Band gap of InS (single layer) as a function of strain along the line at right angles to a shortest lattice vector under uniaxial stress

The aim is the strain along the line at right angles to a shortest lattice vector under uniaxial stress at which InS (single layer) has a band gap of 1.735 eV, within 0.009 eV. Runs with PBE in FLEUR MaX-R8.1 are used to find it. Runs are available only at -1.6, -0.8, 0, +0.8 and +1.6 %.

The search starts at 0 %, which gives 1.709 eV. This is too low, and one run does not show which way to go. A second run at +0.8 % gives 1.656 eV.

That step led away from the target, so the search turns to -0.8 % and obtains 1.755 eV. Settings -0.8 % and 0 % are next to each other and their results enclose the target of 1.735 eV. Neither is close enough. The closer of the two is -0.8 %, at 1.755 eV. On a straight line between them, the target lies near -0.45 %.